### Search among sheets that contain cobalt for a target work function

Task: find which of 9 sheets that contain cobalt has a work function of 7.54 eV, within 0.10 eV. The work function is calculated for one candidate at a time with PBEsol in GPAW.

The mean nearest-neighbour distance of each candidate is known from earlier calculations and is listed below.

```
candidate	mean nearest-neighbour distance (Å)
Cr3CoS4Br4	2.347
CoO2	1.861
CoPS3	2.154
CoTe	2.452
ZnCoBr4	2.552
FeCoO4	1.866
CoCl2	2.388
Sr2CoI2O2	2.534
CoTe2	2.513
```

Earlier results for sheets that contain cobalt show that those with a larger mean nearest-neighbour distance mostly have a smaller work function. This guides the choice of candidates. Run 1: CoCl2, 5.98 eV. This is too low, so a crystal with a smaller mean nearest-neighbour distance is next: CoPS3, with 2.154 Å. It gives 4.79 eV. CoPS3 deviates from the expected trend: its value moved away from the target. Mean nearest-neighbour distance alone does not determine the outcome. Continuing. Since the result is below target, CoO2 is chosen for its smaller mean nearest-neighbour distance of 1.861 Å. It gives 7.60 eV. This is the crystal that was looked for, and the search ends.